We look for the pressure that brings the volume per atom of Sr6TeCN2 (P4/mmm) to 24.8 Å³, within 0.2 Å³, calculating each setting with PBE in CP2K 2026.2. We can only run the calculations at 0, 1.5, 3 and 6 GPa.

The search opens with a run at 3 GPa, which gives 25.2 Å³. So far the result is too high. We know that pressure lowers the volume per atom, so the next run uses 6 GPa. It gives 24.0 Å³. The target of 24.8 Å³ lies between the results for 3 GPa and 6 GPa, which are neighbouring settings, but neither result is within the tolerance. The closest is 3 GPa, with 25.2 Å³. A straight line between the two results reaches the target at about 4.0 GPa.